### The minimum direct gap of crystals of space group P-6m2 and the search for a match

This search runs through 9 crystals of space group P-6m2, one calculation at a time, until one has a minimum direct gap of 0.73 eV, within 0.07 eV. All calculations use r2SCAN in VASP. The atomic positions and cell shapes come from an earlier relaxation with PBE+D3(BJ), a different method from the one used for the values themselves.

To guide the choice, the table below gives the mean atomic mass of each candidate, which is known in advance.

| candidate | mean atomic mass (u) |
|---|---|
| WTeSe | 130 |
| GaAlN2 | 31 |
| InAlN2 | 42 |
| Ga2TeSe | 87 |
| WMoSe4 | 99 |
| WMoS4 | 68 |
| WMoO4 | 57 |
| GaInSe2 | 86 |
| AlBN2 | 16 |

In earlier results for crystals of space group P-6m2, the mean atomic mass and the minimum direct gap have mostly moved in opposite directions, so that a higher mean atomic mass meant a smaller minimum direct gap. The search follows this trend.

The calculation for WMoSe4, the first candidate, gives 1.44 eV. This is too high, so the next candidate should have a higher mean atomic mass: WTeSe, with 130 u. It gives 0.77 eV. That result lies within the tolerance, which makes this crystal the one being sought. The search ends after two runs.